What strain along [100] under uniaxial stress puts the volume per atom of Si3Ge3Sn2 (Cm) at 24.612 Å³? Within 0.020 Å³ is good enough. We try settings one by one with MACE-MPA-0 in MACE 0.3.16. We can't pick any setting we like. We can run at -2, -1, 0, +1 and +2 %, and only there.

Start with 0 %. It comes out at 24.725 Å³. So far the value is too high. We know that stretching a crystal usually gives it more volume. So the next setting is -1 %. It gives 24.612 Å³. This one is within the tolerance. So we are finished. It took two runs.